Share of Ag replaced by Li needed for MgAg2C2O6 (R-3) to reach a target lattice parameter a

For MgAg2C2O6 (R-3), the share of Ag replaced by Li was sought at which the lattice parameter a equalled 4.88 Å to within 0.01 Å. All runs used PBEsol in VASP 6.6.1. Only the settings 0, 25, 50, 75 and 100 % were available for runs.

The first run, at 0 %, gave 4.95 Å.

Since the first run was already at the limit of the range and gave too high a value, the remaining settings all lay in one direction. 50 % was selected next. Result: 4.88 Å. This satisfied the target value, 4.88 Å, within the tolerance. The search was stopped after two runs.